We have 13 boron-doped crystals. We want one whose change in volume per atom is 0.981 %, give or take 0.200 %. Candidates are calculated one by one with SevenNet-l3i5 in SevenNet.

Earlier calculations give the distance to the site's neighbours of each candidate. They are listed below.

```
candidate	crystal structure	defect	mean distance to neighbours (Å)
Ti2Nb2CN3	I4/mmm	B-doped, cell of 32 atoms	2.21
ZrHfAl4C5	R3m	B-doped, cell of 33 atoms	2.11
Si4SnC5	R3m	B-doped, cell of 30 atoms	2.04
Si3N4	P31c	B-doped, cell of 28 atoms	1.62
Mg2GeSnO6	R3	B-doped, cell of 40 atoms	2.01
Zn3Hg3SeS5	P3m1	B-doped, cell of 36 atoms	2.02
SiGe2Pb	P-4m2	B-doped, cell of 32 atoms	2.10
TiN	I4/mmm	B-doped, −1% biaxial strain in the (001) plane, cell of 32 atoms	2.13
GeSn2C	Cm	B-doped, cell of 36 atoms	1.58
TaNb2CN2	C2	B-doped, +2.4% biaxial strain in the (100) plane, cell of 24 atoms	2.30
SrSiO3	C2/c	B-doped, cell of 30 atoms	1.48
Ag2GeS3	Cmc2_1	B-doped, cell of 36 atoms	1.97
SiC	wurtzite	B-doped, +1.5% biaxial strain in the (0001) plane, cell of 36 atoms	2.00
```

For boron-doped crystals, earlier results link distance to the site's neighbours and change in volume per atom. Where the distance to the site's neighbours is larger, the change in volume per atom is mostly larger too. That steers the search.

First up is B-doped GeSn2C, with a result of -3.805 %. This is below the target. Next comes B-doped Ti2Nb2CN3, whose distance to the site's neighbours is larger: 2.21 Å. It gives 0.960 %. This crystal meets the target of 0.981 %. The search is complete.